## Finding the biaxial strain in the (11-20) plane at which Ti2Co2NiSi4 (P3m1) reaches a target density of states near the Fermi level

To find the biaxial strain in the (11-20) plane at which the density of states near the Fermi level of Ti2Co2NiSi4 (P3m1) is 0.506 states/eV per atom, within 0.002 states/eV per atom, I ran a series of calculations with PBEsol in GPAW. Runs are possible only at -1.5, -0.75, 0, +0.75 and +1.5 %, so that is the set of settings to choose from.

To begin with I tried 0 %, which gave 0.521 states/eV per atom.

It was too high, and without a second point I had no idea which way to go, so I ran +0.75 % as well, giving 0.505 states/eV per atom.

Since this lies within the tolerance, the search was complete after two runs.